Goal: find which of 9 crystals of space group P6_3/mmc has a maximum atomic spin moment of 4.64 μB, within 0.20 μB. The maximum atomic spin moment is calculated for one candidate at a time with PBE+U in VASP 6.6.1. The candidates, with volume per atom as known from earlier calculations:

| candidate | volume per atom (Å³) |
|---|---|
| EuVGe3 | 19.55 |
| Eu3Au7B2 | 19.89 |
| Cs2RbV2F9 | 19.27 |
| Gd3Al3SiB2 | 18.58 |
| CsK2Co3F9 | 15.19 |
| Ba3NiRu2O9 | 13.83 |
| Cs3MnFe2F9 | 17.26 |
| ScMn4AlO7 | 12.71 |
| Eu2RuGe3 | 23.25 |

Earlier results for crystals of space group P6_3/mmc show that those with a larger volume per atom mostly have a larger maximum atomic spin moment. This guides the choice.

1. The search begins with Eu2RuGe3, whose maximum atomic spin moment is 6.73 μB.
2. Since the value is too high, Eu3Au7B2 is tried next for its smaller volume per atom of 19.89 Å³. It gives 6.76 μB.
3. Contrary to the rule of thumb, Eu3Au7B2 moved away from the target, so the volume per atom is not all that matters. The search continues. Since the value is too high, Cs3MnFe2F9 is tried next for its smaller volume per atom of 17.26 Å³. It gives 4.67 μB.

Found after three runs: this crystal is within the tolerance of the target value.